## Setting the basal-plane thermal expansion coefficient at 300 K of Be (hcp) by adjustment of the pressure

The question is at which pressure the basal-plane thermal expansion coefficient at 300 K of Be (hcp) reaches 10.4 ×10⁻⁶/K, to within 0.3 ×10⁻⁶/K. Calculations with UPET at the PET-OMAD-S level are used to answer it. Calculations are, however, available only at 0, 1.5, 3, 4.5 and 6 GPa, so the answer must be drawn from these settings alone.

A first calculation at 4.5 GPa produces 9.0 ×10⁻⁶/K. The result lies below the target, but one run cannot indicate the direction to move. A second run at 1.5 GPa gives 12.4 ×10⁻⁶/K. A linear estimate from the last two points places the target near 3.3 GPa, so the next run is at 3 GPa, the closest setting available. It gives 10.6 ×10⁻⁶/K. This agrees with the target of 10.4 ×10⁻⁶/K to within the tolerance, and the search ends after three runs.